In6Sb5N (P31m): dependence of the mean nearest-neighbour distance on biaxial strain in the (0001) plane

Calculations with r2SCAN in VASP were used to find the biaxial strain in the (0001) plane that brings the mean nearest-neighbour distance of In6Sb5N (P31m) to 2.5340 Å within 0.0020 Å. Within this data set, the setting takes the values -3.6, -2.4, -1.2 and 0 % only.

The search starts at 0 %, with a result of 2.5505 Å.

Because stretching a crystal usually moves its atoms apart and the present value is too high, setting -1.2 % was taken next. It gave 2.5385 Å.

The value approached the target but did not reach it. The next run, at -2.4 %, yields 2.5268 Å.

Between the adjacent settings -2.4 % and -1.2 % the result passes the target of 2.5340 Å, but at neither setting is it within the tolerance. The best available setting is -1.2 % (2.5385 Å). Interpolating linearly gives approximately -1.7 %.